Which of 12 films that contain arsenic has an ionisation energy of 6.155 eV, within 0.020 eV? The ionisation energy is calculated with HSE06 in VASP, one candidate at a time. All structures used here had first been relaxed with r2SCAN. Earlier calculations give the following band gap for each of the candidates.

| candidate | crystal structure | film | band gap (eV) |
|---|---|---|---|
| In3As2P(100) | Imm2 | 8.5 Å | 1.67 |
| AlAs(10-10) | wurtzite | 3.5 Å | 3.33 |
| Al2SbAs(11-20) | P3m1 | 8.4 Å | 2.00 |
| InAs(110) | zinc blende | 6.4 Å | 1.09 |
| Al3Ga2As5(11-20) | R3m | 8.0 Å | 1.77 |
| AlTlAsP(11-20) | P3m1 | 6.2 Å | 1.06 |
| RuAs4(010) | P2_1/c | 7.6 Å | 0.42 |
| B5SbAs4(11-20) | R3m | 6.9 Å | 1.12 |
| Al7As5N2(110) | – | 14 Å, N at the surface | 0.55 |
| GaAlAs2(11-20) | R3m | 10.0 Å | 1.41 |
| CdGeAs2(110) | I-42d | 6.4 Å | 1.05 |
| ZnSnAs2(110) | I-42d | 6.2 Å | 0.60 |

Among films that contain arsenic, a larger band gap has mostly gone with a higher ionisation energy in earlier results, and the search uses this as a guide.

The first candidate is InAs(110), and its ionisation energy comes out as 5.295 eV. The result is too low. Turning to a larger band gap, the next candidate is Al2SbAs(11-20) (2.00 eV), which gives 5.561 eV. The result lies below the target. The next candidate therefore has a larger band gap: AlAs(10-10), at 3.33 eV, which gives 6.156 eV. This crystal is the one that was looked for, and the search ends after three runs.